**The lattice parameter b of AlB3N4 (Imm2) as a function of pressure**

The aim was to find the pressure at which the lattice parameter b of AlB3N4 (Imm2) came to 12.53 Å, within 0.04 Å. The runs used PET-MAD-S 1.6+D3(BJ) in UPET 0.3.1. Only a fixed set of settings was available for the simulations: 0, 0.5, 1 and 1.5 GPa.

A first calculation at 0 GPa yielded 13.16 Å.

With the current value too high, the search drew on a basic fact: pressure usually shortens the lattice parameters. Following it, the next run was made at 1 GPa and gave 12.54 Å. With that, the target of 12.53 Å was met, and the search stopped.